### Tuning the minimum direct gap of HfZnO3 (R3c) by biaxial strain in the (11-20) plane

The question is at which biaxial strain in the (11-20) plane the minimum direct gap of HfZnO3 (R3c) comes to 3.358 eV to within 0.020 eV. It is answered by calculations with PBE in VASP 6.6.1. Only the settings -2, -1, 0, +1 and +2 % are available for the calculations.

Starting at +1 %, the calculation yields 3.322 eV. This is too low. As the direction is not yet known, a second run is made at 0 %, giving 3.406 eV. At this point the search stops without success. The results for the adjacent settings 0 % and +1 % lie on either side of the target of 3.358 eV, but neither is within the tolerance. Setting +1 % is the closer, with 3.322 eV. Drawing a straight line between the two results gives about +0.6 % for the target.